Search over the biaxial strain in the (001) plane for a target minimum direct gap in AlGa2N3 (I-4m2)

The target is a minimum direct gap of 3.721 eV ± 0.004 eV for AlGa2N3 (I-4m2). The biaxial strain in the (001) plane is varied and each setting is evaluated with HSE06 in VASP 6.6.1. The calculations used structures relaxed at the PBEsol level. Calculations are available only at the following settings: -1, -0.5, 0, +0.5 and +1 %.

The first setting, −1 %, yields 3.809 eV. With the first result, obtained at the end of the range, exceeding the target, the remaining candidates all lie on one side. 0 % follows and yields 3.769 eV.

Taking the last two results as linear gives about +1.20 % for the target. The nearest available setting is +1 %, with 3.720 eV. This meets the target of 3.721 eV within tolerance, and the search stops.